Worked example: the pressure at which BaAlGeH (P3m1) reaches a given lattice parameter a

At what pressure does the lattice parameter a of BaAlGeH (P3m1) reach 4.2999 Å, to within 0.0050 Å? We answer this with calculations using PBEsol in Quantum ESPRESSO 7.5. We are restricted to the settings 0, 2, 4 and 8 GPa, since runs are possible at these and at no others.

A first calculation at 8 GPa yields 4.2319 Å. As the current value is too low and pressure usually shortens the lattice parameters, the search moves to 2 GPa. This gives 4.2975 Å. The value is now close enough to 4.2999 Å, and no further runs are needed.